## Screening of crystals that contain oxygen for a target density

Calculations with PBE in SIESTA were run one candidate at a time to find which of 12 crystals that contain oxygen gives a density of 8.66 g/cm³ within 0.20 g/cm³. The mean atomic mass was known for each candidate in advance:

```
candidate        structure  mean atomic mass (u)
BeO               wurtzite                  12.5
LiLaSn2O6            I-42m                  47.9
Rh2O3                 R-3c                  50.8
MgZn3O4                 Cm                  35.6
KNaO          half-Heusler                  26.0
Sc2HfO5             Cmc2_1                  43.5
Mg2TiGeO6               R3                  26.5
TaWCO                 P3m1                  98.2
Mg2Zn2SiSnO8          Imm2                  32.4
V2Pb3O7             I4/mmm                  69.6
La2ScTiO6            Fm-3m                  46.7
Cd4SiSnO8              I-4                  51.7
```

The candidates were ordered using a trend found in earlier results for crystals that contain oxygen: those with a higher mean atomic mass mostly had a higher density.

1. Sc2HfO5 was calculated first. Its density came out at 5.29 g/cm³.
2. Too low. The next candidate, V2Pb3O7, had a higher mean atomic mass (69.6 u) and gave 8.78 g/cm³.

This crystal matched the requirement, and the search ended after two runs.